This part searches for a value of the share of Ni replaced by Pt that brings the lattice parameter a of Ni2SiGe (P2_1/m) to 5.6282 Å. Results within 0.0200 Å count as a match. The method is PBE, and the program is the unnamed code. The set of possible settings is 0, 25, 50, 75 and 100 %, and no others can be run.

I started at 0 %. This gives 5.2927 Å. The first result, taken at the outermost setting, was under the target. The search can only move one way from there, so 25 % followed, giving 5.3881 Å. The last step was in the right direction. More of the same change is needed. The run at 50 % gives 5.4852 Å. The last change helped, but the target is still not met. The next setting, 75 %, goes further in the same direction. It gives 5.6308 Å. The result matches 5.6282 Å within the tolerance. So the search stops after four runs. An interpolation between the runs gives about 74.6 % for exactly 5.6282 Å.

The runs described so far are listed below. The first run is at the top.

| share replaced (%) | a (Å) |
|---|---|
| 0 | 5.2927 |
| 25 | 5.3881 |
| 50 | 5.4852 |
| 75 | 5.6308 |